Question: at which biaxial strain in the (0001) plane does the band gap of HfZn2SnO6 (R3) reach 2.53 eV, within 0.01 eV? Calculations with PBE in SIESTA 5.4.2 are used to answer it. Only the following settings can be checked: -2, -1, 0, +1 and +2 %.

First, at 0 %: 2.41 eV.

A second point is needed to find the direction, as the value is too low. At +2 % it is 2.23 eV.

A straight line through the last two runs reaches the target at about −1.3 %. The nearest available setting is −1 %, which gives 2.48 eV.

Drawing a straight line through the last two results puts the target near −1.6 %. At −2 %, the nearest setting available, the result is 2.53 eV.

Since this is within tolerance, the search ends after four runs.